## Search over biaxial strain in the (001) plane for the target mean nearest-neighbour distance of HfZnCu2S4 (I-42m)

At what biaxial strain in the (001) plane does the mean nearest-neighbour distance of HfZnCu2S4 (I-42m) reach 2.309 Å, within 0.001 Å? Calculations with PBEsol in the unnamed code were used to find out. Calculations are available only at the following settings: -0.8, 0, +0.8 and +1.6 %.

A first calculation at 0 % yields 2.300 Å.

The value so far is too low. Since stretching a crystal usually moves its atoms apart, the next setting to try is +1.6 %, which gives 2.309 Å. That meets the target within the tolerance, which ends the search after two runs.